Search among crystals that contain nitrogen for a specified minimum direct gap

For 13 crystals that contain nitrogen, the task is to find one whose minimum direct gap equals 2.29 eV within 0.10 eV, by calculating the minimum direct gap of single candidates in VASP 6.6.1 with r2SCAN. The mean nearest-neighbour distance of each candidate is known from earlier calculations and is listed below.

```
candidate         mean nearest-neighbour distance (Å)
GaN (wurtzite)                                   1.95
SrSe2C2N2 (C2/c)                                 1.57
BN (rock salt)                                   1.75
ScGa5N6 (P-4m2)                                  1.97
ScAlIn2N4 (P2/m)                                 2.19
NaSeCN (R3m)                                     1.69
YSc2InN4 (C2/m)                                  2.28
Sc2BN3 (P6_3mc)                                  1.83
Mg2NF (P-3m1)                                    2.18
AlIn3N4 (P3m1)                                   2.05
GeSnN2 (Ima2)                                    1.95
Ga2InN3 (Imm2)                                   1.98
AlIn3N4 (Pm)                                     2.02
```

Among crystals that contain nitrogen, a larger mean nearest-neighbour distance has mostly been found together with a smaller minimum direct gap in earlier results, and the search is guided accordingly.

The search begins with BN, giving 6.51 eV.

Since the value was above the target, YSc2InN4 was tried next, with a larger mean nearest-neighbour distance of 2.28 Å. The result was 1.63 eV.

A straight line through the last two results put the target at a mean nearest-neighbour distance of about 2.21 Å. Of the remaining candidates, ScAlIn2N4 came nearest (2.19 Å) and gave 1.92 eV.

A linear estimate from the last two points places the target near a mean nearest-neighbour distance of 2.08 Å. The closest remaining candidate is AlIn3N4 (P3m1), at 2.05 Å, which yielded 0.60 eV.

This step, with AlIn3N4 (P3m1), went the wrong way despite the rule of thumb, and the mean nearest-neighbour distance alone clearly does not settle the matter. The search is continued. Being below the target, the result points to a smaller mean nearest-neighbour distance. For GaN (mean nearest-neighbour distance 1.95 Å), the calculation gave 2.30 eV.

The result lies within the tolerance, and the crystal is taken as the one that was looked for.